Question: which pressure gives YGaIn2N4 (Pm) a density of 5.94 g/cm³, within 0.01 g/cm³? It is answered by runs with optB88-vdW in SIESTA. The setting must be one of 0, 1.5, 3 and 6 GPa, as no other runs are possible.

Run one is made at 0 GPa and gives 5.90 g/cm³. Next step: 1.5 GPa, chosen because the value is too low and pressure raises the density. This run gives 5.97 g/cm³. Between the neighbouring settings 0 GPa and 1.5 GPa the result passes the target of 5.94 g/cm³, yet both miss the tolerance. So the search ends without a match. 1.5 GPa comes closest with 5.97 g/cm³, and a straight line between the two points gives about 0.9 GPa for the target.